Among 17 crystals of three elements, we seek one whose formation energy equals -0.9423 eV/atom within 0.1000 eV/atom. The formation energy is computed with PBE in VASP 6.6.1, for a single candidate per run. The table below lists the mean nearest-neighbour distance of each candidate, known from earlier calculations.

| candidate | mean nearest-neighbour distance (Å) |
|---|---|
| In2BiP (R3m) | 2.68 |
| CeNO4 (I4_1/amd) | 1.57 |
| ZrTi3O8 (Pm) | 1.87 |
| TaSi3Ge4 (Amm2) | 2.45 |
| EuAl2Ga2 (I4/mmm) | 2.71 |
| Ga4Ni3Pt (R3) | 2.45 |
| Hg2TeS (Imma) | 2.52 |
| CuBiCl4 (R-3m) | 2.43 |
| Zr5Bi3Sb (P6_3/mcm) | 2.98 |
| SnSiO4 (Pnc2) | 1.77 |
| EuOs4Sb12 (Im-3) | 2.70 |
| TiSi3O8 (P-4) | 1.64 |
| Si2GeSn (R3m) | 2.47 |
| TiVO3 (R3c) | 1.98 |
| V4CN3 (Pm-3m) | 2.06 |
| NbMnSi (P-62m) | 2.46 |
| In4SeS5 (C2) | 2.60 |

Earlier results for crystals of three elements show that those with a larger mean nearest-neighbour distance mostly have a higher formation energy. This guides the choice of the next candidate. The first candidate is Si2GeSn. Its formation energy comes out as 0.1290 eV/atom. Since we are above the target, we move to a smaller mean nearest-neighbour distance. V4CN3, at 2.06 Å, gives -0.8753 eV/atom. Hence this crystal is the one we set out to find, and the search ends.